The density of Si5Ge2Sn2C (Imm2) is to be brought to 4.547 g/cm³, within 0.010 g/cm³, by adjusting the pressure. Each run is a PBEsol calculation in the unnamed plane-wave code. The settings open to calculation are restricted to 0, 1.5, 3 and 6 GPa.

At 0 GPa, the starting point, the result is 4.275 g/cm³. The search has so far produced a value that is too low. Because pressure raises the density, it proceeds to 1.5 GPa, where the result is 4.350 g/cm³. Drawing a straight line through the two latest results gives roughly 5.4 GPa. The run is made at 6 GPa, the nearest available, and returns 4.553 g/cm³. This falls within the tolerance of the target, so the search ends.